So here's the problem: for Al2GaPtRu2 (Cmmm), what pressure gives a density of 10.467 g/cm³, to within 0.020 g/cm³? We'll work it out with PET-OMat-S calculations in UPET. Runs exist for 0, 2.5, 5, 7.5 and 10 GPa. Those are the only settings we can pick from.

The first run, at 5 GPa, gives 10.602 g/cm³. The value so far is too high. We know that pressure raises the density, so the next setting should lie on the side that corrects this. That points to 0 GPa, which gives 10.346 g/cm³. A linear estimate from the last two points puts the target near 2.4 GPa. So we go to 2.5 GPa, the closest available setting, and get 10.477 g/cm³. That meets the target of 10.467 g/cm³ within the tolerance. The search took three runs in total.